Among 8 crystals of space group P4mm, one with a maximum atomic spin moment of 0.4 μB, within 0.1 μB, is sought. Calculations use PW91 in SIESTA, one candidate per run. Geometries come from an earlier relaxation with PBEsol.

For each candidate, the density of states near the Fermi level is available from earlier calculations. The values are as follows.

| candidate | DOS within 0.2 eV of the Fermi level (states/eV per atom) |
|---|---|
| BiFeO3 | 0.2 |
| Mn2Cu2SbAs | 0.6 |
| MnFeNiPd | 0.6 |
| Mn2Cu2BiAs | 0.5 |
| Li2Cr2CS | 0.7 |
| ScFeBC | 0.6 |
| Mn2Cu2AsP | 0.6 |
| Mn2Cu2PbAs | 0.4 |

Among crystals of space group P4mm, a higher density of states near the Fermi level has mostly gone with a smaller maximum atomic spin moment in earlier results. The search uses this to choose candidates.

The first candidate is MnFeNiPd, with a maximum atomic spin moment of 3.7 μB.

The value is too high. Li2Cr2CS, whose density of states near the Fermi level is higher at 0.7 states/eV per atom, gives 0.4 μB.

With this result inside the tolerance, this crystal is the answer. The search ends.